Calculations with PBE in VASP are used to determine the pressure at which BaSrCoNiO5 (Pmmm) attains a lattice parameter a of 3.742 Å, to within 0.004 Å. The search is confined to the settings 0, 2, 4, 6 and 8 GPa, since these are the only ones at which a run can be made.

At 8 GPa, the starting point, the result is 3.692 Å.

It is known that pressure usually shortens the lattice parameters. With the current value too low, this fixes the side on which the search must continue, and the run with 4 GPa returned 3.725 Å.

Taking the last two results as lying on a straight line gives an estimate of about 1.9 GPa for the target. The closest setting available is 2 GPa, where the calculation gives 3.743 Å.

The result falls within the tolerance of the target, and the search is complete after three runs.